The search concerns SiC (zinc blende): which share of Si replaced by Ge gives a mean nearest-neighbour distance of 1.926 Å, within 0.004 Å? It is carried out with PBEsol in VASP. Only the settings 0, 25, 50, 75 and 100 % can be used for runs.

At 50 %, the first result is 1.915 Å. The value is too low, and the direction to go is not yet clear. A second run at 100 % gives 1.976 Å.

Since the target falls between the results at 50 % and 100 %, a setting between them, 75 %, is tried. It gives 1.928 Å. The target of 1.926 Å is met within the tolerance. The search is complete after three runs.